The strain along [001] under uniaxial stress is varied until the volume per atom of MgCdTe2 (P-4m2) comes to 35.219 Å³, within 0.010 Å³. The runs use PBE in VASP. Only -2.4, -1.6, -0.8 and 0 % are possible as settings for the runs.

The first run, at 0 %, gives 35.326 Å³. The current result is too high, and stretching a crystal usually gives it more volume. The search therefore continues with -0.8 %, which gives 35.259 Å³. A linear estimate from the last two runs points to about -1.28 %. The closest setting on offer is -1.6 %. It gives 35.195 Å³. The search ends without a match. Between -1.6 % and -0.8 %, two adjacent settings, the result passes 35.219 Å³, yet neither lands within the tolerance. -1.6 % comes closest, giving 35.195 Å³. Interpolating linearly between them gives a setting of about -1.30 %.